The task is to find, among 16 crystals with the Heusler structure that contain copper, one whose lattice parameter a is 6.069 Å within 0.020 Å. Candidates are calculated one by one with LDA, using GPAW. As a guide, the known mean atomic mass of each candidate is collected in the table that follows.

```
candidate  mean atomic mass (u)
LiAlCu2                    40.3
LiCu2Ge                    51.7
Ga2CuIr                    98.8
TiAlCu2                    50.5
MnAlCu2                    52.3
ScGaCu2                    60.4
HfZnCu2                    92.7
Cu2AgGe                    76.9
ZnCu2Ge                    66.3
LuInCu2                   104.2
TiZnCu2                    60.1
Li2CuAs                    38.1
Al2NiCu                    44.1
HfAlCu2                    83.1
ZrInCu2                    83.3
HfInCu2                   105.1
```

In the search that follows, one guide is the trend seen earlier for crystals with the Heusler structure that contain copper: where the mean atomic mass is higher, the lattice parameter a is mostly larger as well.

1. A first calculation, for Li2CuAs, yields a lattice parameter a of 5.863 Å.
2. With the last value too low, ScGaCu2 is taken next, as its mean atomic mass (60.4 u) is higher. The calculation yields 6.031 Å.
3. A linear estimate from the two latest results places the target near a mean atomic mass of 65.4 u. Among the remaining candidates, ZnCu2Ge (66.3 u) is closest, and its result is 5.893 Å.
4. With ZnCu2Ge, the result departs from the target rather than approaching it. This shows that the mean atomic mass is not all that matters, and the search continues. With the last value too low, ZrInCu2 is taken next, as its mean atomic mass (83.3 u) is higher. The calculation yields 6.269 Å.
5. Drawing a straight line through the last two points, one expects the target at a mean atomic mass of roughly 74.3 u. The nearest remaining crystal is Cu2AgGe, with 76.9 u, which yields 6.000 Å.
6. Fitting a straight line to the last two results gives about 78.5 u as the mean atomic mass for the target. With 83.1 u, HfAlCu2 is the nearest candidate left, and it comes out at 6.079 Å.

With this result inside the tolerance, the search among the crystals stops here.